### Searching crystals of space group Cmcm for a target mean nearest-neighbour distance

We want to find, among 9 crystals of space group Cmcm, one with a mean nearest-neighbour distance of 2.34 Å, give or take 0.03 Å. Candidates are calculated one after another with PBE in VASP.

We already have the mean atomic mass for all the candidates. It is given in the table below.

```
candidate,mean atomic mass (u)
MgTi2O5,25
CaIrS3,66
Hf3Co2Si3,92
Zr2Ag,97
ZrNi,75
InCd2C,88
CaAg,74
CaLiF3,21
Al2GaP3,36
```

Earlier results for crystals of space group Cmcm show that those with a higher mean atomic mass mostly have a larger mean nearest-neighbour distance, which guides the choice. For ZrNi, the first candidate, the calculated mean nearest-neighbour distance is 2.65 Å. This is above the target, so we move to a crystal with a lower mean atomic mass, namely Al2GaP3 (36 u), which gives 2.35 Å. This crystal is the one sought, which ends the search after two runs.